How the biaxial strain in the (0001) plane sets the band gap of Sc2GaInSe6 (R3)

In this example, the question is at which biaxial strain in the (0001) plane the band gap of Sc2GaInSe6 (R3) reaches 1.178 eV, within 0.010 eV. To answer it, we run calculations with r2SCAN in VASP 6.6.1. Before you choose, check which settings are available. The calculations exist only for 0, +1, +2 and +3 %.

As a first run, we take 0 %. This gives 1.317 eV.

With the first run at the end of the range and its value too high, the settings on one side are all that is left. The run with +1 % gives 1.278 eV.

A straight line through the last two runs reaches the target at about +3.6 %. The nearest available setting is +3 %, which gives 1.084 eV.

Using a straight line through the two latest results, the estimate is about +2.0 %. The closest setting we can use is +2 %, and it yields 1.182 eV.

That is within the tolerance of the target, so the search is finished.